For Ir (fcc), we search for the biaxial strain in the (001) plane that gives a basal-plane Drude plasma energy of 10.2 eV, with a tolerance of 0.1 eV. The calculations use optB86b-vdW in VASP 6.6.1. Calculations are limited to this set: -3, -1.5, +1.5 and +3 %.

The first setting is +1.5 %, which gives 10.4 eV. That is too high. One run does not tell us which way to go, so we make a second run at +3 %, which gives 10.2 eV. The result lies within the tolerance, which completes the search.